Target: a density of states near the Fermi level of 0.307 states/eV per atom, within 0.010 states/eV per atom. Candidates: 9 crystals of space group Cm that contain nitrogen. Each is calculated in turn with LDA in VASP 6.6.1. For each candidate, the mean atomic mass is already known. It is given below.

```
candidate,mean atomic mass (u)
TaNb3C2N2,64.0
ZrHf2TiN4,69.0
Zr3HfC2N2,63.0
NbWCN,75.7
VWN,82.9
Al2Ga2AsN3,38.8
Al2B3P3N2,20.7
TiWN,81.9
ZrWN,96.4
```

Earlier results cover crystals of space group Cm that contain nitrogen. Within this group, the density of states near the Fermi level is mostly higher when the mean atomic mass is higher. This trend guides the next choice.

The first candidate is TaNb3C2N2. Its density of states near the Fermi level comes out as 0.426 states/eV per atom. Since the value is too high, Al2Ga2AsN3 follows. Its mean atomic mass of 38.8 u is lower. The calculation gives 0.050 states/eV per atom. A straight line through the last two results puts the target at a mean atomic mass of about 56.0 u. Among those left, Zr3HfC2N2 comes nearest, at 63.0 u. It gives 0.249 states/eV per atom. Outcome: no crystal found. Range expected for the mean atomic mass: 63.0 u to 64.0 u. This range follows from the results so far and the search rule. No untried candidate lies within it. Closest result: 0.249 states/eV per atom, obtained for Zr3HfC2N2. Runs made in total: three runs.